Among 9 crystals of space group I4/mmm, we look for a transverse speed of sound of 2.92 km/s, within 0.08 km/s, by computing one candidate at a time with PET-OMat-S in UPET.

For each candidate, the volume per atom is known from earlier calculations, as the following table shows.

| candidate | volume per atom (Å³) |
|---|---|
| HfTi6N7 | 9.99 |
| K5Sr2Bi3 | 45.38 |
| Ni2PdPt | 13.24 |
| WGe2 | 15.45 |
| Ti2Nb3N5 | 10.53 |
| ThNi2Si2 | 15.87 |
| NiMo2 | 14.26 |
| TaW5Mo2 | 16.29 |
| Al7CuRu8 | 13.47 |

The choice of candidates follows a trend seen in earlier results for crystals of space group I4/mmm. In these, a larger volume per atom usually comes with a lower transverse speed of sound. Our first calculation, for TaW5Mo2, gives 2.66 km/s. The result lies below the target, which points to Al7CuRu8 with its smaller volume per atom of 13.47 Å³. It yields 3.44 km/s. A linear estimate from the last two results places the target near a volume per atom of 15.35 Å³. The nearest remaining candidate, WGe2 with 15.45 Å³, yields 3.24 km/s. To bring the value down, we move to ThNi2Si2, which has a larger volume per atom (15.87 Å³). Its result is 2.93 km/s. The crystal thus meets the target of 2.92 km/s, and no further candidate is needed.